At which biaxial strain in the (001) plane does the volume per atom of Sr2TiNbO6 (P4/mmm) come to 12.667 Å³, within 0.040 Å³? To answer this, PBEsol calculations are run in the unnamed plane-wave code at several settings. No run can be made at settings other than 0, +1.5, +3 and +4.5 %.

The search starts at 0 %, where the result is 12.413 Å³.

Because stretching a crystal usually gives it more volume, and the value so far is too low, the workflow moves to +3 %. This run gives 12.982 Å³.

A linear estimate from the last two results places the target near +1.3 %. The next run is therefore at +1.5 %, the closest setting available, and it gives 12.694 Å³.

With this result inside the tolerance, the workflow stops, having used three runs in total.

Here is the complete set of runs from this workflow, arranged by the order of execution.

| strain (%) | volume per atom (Å³) |
|---|---|
| 0 | 12.413 |
| 3 | 12.982 |
| 1.5 | 12.694 |